# Screening elemental crystals for a target Drude plasma energy

We search 9 elemental crystals for a Drude plasma energy of 6.44 eV, within 0.20 eV, running PBE in FLEUR on a single candidate at each step. The table below collects the Fermi velocity of the candidates from earlier calculations.

```
candidate  structure  mean Fermi velocity (×10⁵ m/s)
Ca               fcc                             3.8
Mo               bcc                             7.8
Ta               bcc                             5.9
Sc               hcp                             2.3
Cu               fcc                            10.8
Ru               fcc                             6.7
Nb               bcc                             5.5
In            I4/mmm                            14.3
W                bcc                             8.0
```

The search draws on earlier results for elemental crystals, which show that a higher Fermi velocity mostly comes with a higher Drude plasma energy.

The search begins with Sc. Its Drude plasma energy comes out at 3.77 eV. The result lies below the target. We move to a higher Fermi velocity and take Ru (6.7 ×10⁵ m/s), which yields 10.37 eV. From a straight line through the two latest points, the target lies at a Fermi velocity of about 4.1 ×10⁵ m/s. Among the rest, Ca with 3.8 ×10⁵ m/s is closest. It returns 4.23 eV. We next calculate Nb, whose Fermi velocity of 5.5 ×10⁵ m/s lies nearest to the estimate of about 4.8 ×10⁵ m/s from a straight line through the last two results. It gives 9.12 eV. No untried candidate has Fermi velocity between 3.8 ×10⁵ m/s and 5.5 ×10⁵ m/s, which is where the results and the search rule place the wanted crystal. The search therefore ends here. The closest value comes from Ca, with 4.23 eV.